Let's search 11 crystals that contain molybdenum for one whose density of states near the Fermi level comes to 0.721 states/eV per atom, within 0.010 states/eV per atom, calculating one candidate at a time with rVV10 in VASP 6.6.1. One thing to keep in mind is that the structures were relaxed beforehand with a different method, PBE. What we have to start with is the mean atomic mass of each one:

```
candidate   structure  mean atomic mass (u)
TiMoSi4          F222                 42.69
MoB2             R-3m                 39.19
Mo2N         P6_3/mmc                 68.64
RuMoTe2Se2       P2/m                101.69
MoB2           P6/mmm                 39.19
MoC         NiAs type                 53.98
NbMo2       CdI2 type                 94.94
TiTaMo4          Amm2                102.10
CrMo2          I4/mmm                 81.30
WMo              Cmmm                139.90
MoSiC2         P6_3mc                 37.01
```

We can lean on earlier results here. For crystals that contain molybdenum, a higher mean atomic mass mostly comes with a higher density of states near the Fermi level.

First up is MoB2 (P6/mmm), at 0.502 states/eV per atom. This undershoots. The search turns to CrMo2, whose mean atomic mass is higher at 81.30 u. The result is 0.714 states/eV per atom. Here we have it: this crystal is the one we wanted.